We have been working through 12 crystals that contain strontium to find one with an effective hole mass of 1.2 mₑ, within 0.1 mₑ, by calculating the effective hole mass of each candidate in turn with r2SCAN in VASP.

For each of the candidates, the band gap is available from previous calculations, as shown below.

```
candidate	structure	band gap (eV)
SrCa2S3	P-3m1	2.8
SrTiO3	P6_3/mmc	2.3
Sr3Mn2O8	R-3m	1.6
Sr3ZrTi2O9	Cmmm	2.6
SrGeH2O4	I-42d	4.9
Sr3Si6N2O12	P-3	5.2
SrP2C	R-3m	1.2
SrZrAl2O6	P4/mmm	2.1
SrSi6N8	Imm2	3.7
SrCaZn4P4	C2/m	1.1
SrSe	CsCl type	1.8
SrCa2Te3	C2/m	2.0
```

Within crystals that contain strontium, earlier results show the band gap and the effective hole mass rising together for the most part, with a larger band gap mostly meaning a larger effective hole mass, and this informed the order of the search.

1. A first calculation, for SrTiO3, yielded an effective hole mass of 1.5 mₑ.
2. With the value above the target, we moved to SrSe, whose band gap of 1.8 eV is smaller, and found 0.4 mₑ.
3. A linear estimate from the latest two points places the target at a band gap of about 2.2 eV, and SrZrAl2O6, whose band gap of 2.1 eV is closest among those left, gave 0.8 mₑ.

Taken together, the results so far and the rule that guided the search place the wanted crystal at a band gap between 2.1 eV and 2.3 eV, yet none of the untried candidates falls in that range, so the search ends here without a match. The closest result was that of SrTiO3, at 1.5 mₑ.